For Au4Pd (C2/m), the biaxial strain in the (010) plane that gives a strain normal to the plane of 4.877 %, within 0.400 %, is sought with EAM calculations in LAMMPS. Available settings for runs: -3, -1.5, +1.5 and +3 %, and none in between.

Run one: +1.5 %, with −1.778 %.
Because a crystal that is stretched in a plane usually gets thinner across it, a value that is too low points to −1.5 %. That setting gives 2.157 %.
A linear estimate from the last two runs puts the target near −3.6 %. The closest setting, −3 %, yields 4.871 %.
The result lies within tolerance, and the search is complete after three runs.